# A target minimum direct gap among crystals that contain selenium

The task is to find, among 12 crystals that contain selenium, a crystal with a minimum direct gap of 0.830 eV, to within 0.070 eV. Each candidate is calculated separately with PBEsol in the unnamed plane-wave code.

The mean atomic mass is already known for every candidate. It is listed below.

```
candidate	structure	mean atomic mass (u)
Zn5CdTe5Se	P3m1	96.36
Cd3Te2Se	P3m1	111.90
MgCd4Te4Se	R3m	106.33
ZnAl2Se4	I-42m	62.18
Sr2Au2SeSF2	P4mm	89.78
Zn4TeSe2S	Pm	72.39
ZnCd4Te4Se	I-4m2	110.44
Se2C	C222_1	56.65
LiYSe2	R-3m	63.45
Ge6Te2Se3S	Cm	80.00
Zn4Se3S	P-6m2	66.31
Zn2CdSn3Se3S3	P31m	77.70
```

Among crystals that contain selenium, a higher mean atomic mass has mostly gone with a smaller minimum direct gap in earlier results. This helps us decide which candidate to try.

The first candidate is ZnAl2Se4, which gives 2.017 eV. Too high. To bring the value down, we move to a higher mean atomic mass. The next candidate is Zn5CdTe5Se with 96.36 u, and it gives 0.419 eV. A straight line through the last two results puts the target at a mean atomic mass of about 87.57 u. Of the crystals left, Sr2Au2SeSF2 comes nearest, with 89.78 u. It gives 0.286 eV. With Sr2Au2SeSF2 we moved away from the target, not toward it. The mean atomic mass is a guide, not a rule, so the search continues. We are below the target, so the next crystal should have a lower mean atomic mass. Zn4TeSe2S fits, with 72.39 u, and gives 0.895 eV. This crystal meets the target of 0.830 eV. The search took four runs.